Goal of this workflow: a density of 8.013 g/cm³ (within 0.040 g/cm³) for LuF3 (P-3m1), reached by adjusting the pressure. Each run is an r2SCAN+D4 calculation in VASP 6.6.1. Only the following settings are available for runs: 0, 4, 8 and 12 GPa.

Running at 0 GPa first, we obtain 7.288 g/cm³. The result so far is too low. Since pressure raises the density, the next run moves to 8 GPa, which gives 7.811 g/cm³.

From the last two runs, a linear estimate lands at about 11.1 GPa. The closest setting we have is 12 GPa. There the value is 8.037 g/cm³. This meets the target within the tolerance. The search took three runs in total.